We search among 13 crystals of three elements for one with a minimum direct gap of 3.24 eV within 0.10 eV, computing one candidate after the other with r2SCAN in the unnamed plane-wave code. We start from the volume per atom of the candidates, which earlier calculations provide and the following table shows.

| candidate | structure | volume per atom (Å³) |
|---|---|---|
| MgZn4O5 | I4/mmm | 9.6 |
| GaIn4N5 | R-3m | 12.0 |
| AlIn2N3 | P6_3mc | 13.8 |
| HfSnO4 | Pmma | 20.3 |
| NaBiS2 | P-6m2 | 29.8 |
| GaIn3O6 | R3 | 11.9 |
| GaAlN2 | Cm | 10.9 |
| Zr3TiO8 | Pmm2 | 11.0 |
| Zn2PN3 | Cmc2_1 | 10.4 |
| KSbS2 | R-3m | 26.1 |
| ReTeS | F-43m | 21.7 |
| BaSrO2 | P4/mmm | 19.4 |
| Pb3TeS2 | P-3m1 | 29.2 |

For crystals of three elements, earlier results link a larger volume per atom mostly to a smaller minimum direct gap. We pick candidates with this in mind.

First we compute KSbS2 and find a minimum direct gap of 1.62 eV. The result falls short of the target. Next comes AlIn2N3, whose volume per atom is smaller at 13.8 Å³, and it yields 0.85 eV. AlIn2N3 goes against the rule of thumb and moves away from the target. The volume per atom alone does not decide, and we go on. We need a smaller volume per atom and take MgZn4O5, with 9.6 Å³. It returns 3.21 eV. With this the target 3.24 eV is reached, and this crystal is our answer. The search uses three runs.